Locating the biaxial strain in the (001) plane at which In4As3P (Pmm2) reaches a target density

The question here is at which biaxial strain in the (001) plane the density of In4As3P (Pmm2) reaches 5.409 g/cm³, within 0.008 g/cm³. We answer it with GFN1-xTB calculations in tblite. Only the settings -2.4, -1.2, 0, +1.2 and +2.4 % can be computed, and the search is restricted to these values.

At 0 %, the first calculation gives 5.364 g/cm³. The result so far is too low, and stretching a crystal usually lowers its density. On that basis the search continues with -2.4 %, which returns 5.455 g/cm³.

A linear estimate from the last two runs puts the target near -1.2 %. We run at -1.2 %, the closest setting available, and get 5.406 g/cm³. This is within the tolerance, so the search ends here.